The search covers 12 crystals that contain zirconium and seeks a maximum zone-centre phonon frequency without LO shift of 270.7 cm⁻¹, within 20.0 cm⁻¹. Each step is one LDA calculation in CP2K 2026.2.

Each candidate's mean atomic mass, known in advance, is given below.

```
candidate          structure  mean atomic mass (u)
ZrTiS4                  P3m1                    45
ZrSi3Ge5Pb                P1                    75
ZrGeTe                P4/nmm                    97
PbZrO3                  P4mm                    69
ZrAg                  P4/nmm                   100
ZrTiPb2O6               Pmm2                    65
PbZrO3      cubic perovskite                    69
ZrTiSn2O6               P4mm                    47
ZrP                rock salt                    61
ZrTiCo2Sb2             P-4m2                    83
ZrCoAs          half-Heusler                    75
Zr3N4                  I-43d                    47
```

Earlier results for crystals that contain zirconium show that those with a higher mean atomic mass mostly have a lower maximum zone-centre phonon frequency without LO shift. This guides the choice. The search starts with ZrTiS4, which gives 371.9 cm⁻¹. The result is above the target. A higher mean atomic mass is needed, so ZrTiSn2O6 (47 u) comes next and gives 845.0 cm⁻¹. Against the rule of thumb, the result for ZrTiSn2O6 lies further from the target. Mean atomic mass alone does not decide the outcome, and the search goes on. Since the value is too high, the next candidate has a higher mean atomic mass: ZrGeTe, with 97 u. Result: 242.1 cm⁻¹. To raise the result, the next crystal has a lower mean atomic mass: ZrTiCo2Sb2, 83 u, giving 270.1 cm⁻¹. With this result the target 270.7 cm⁻¹ is met, and this crystal is the answer.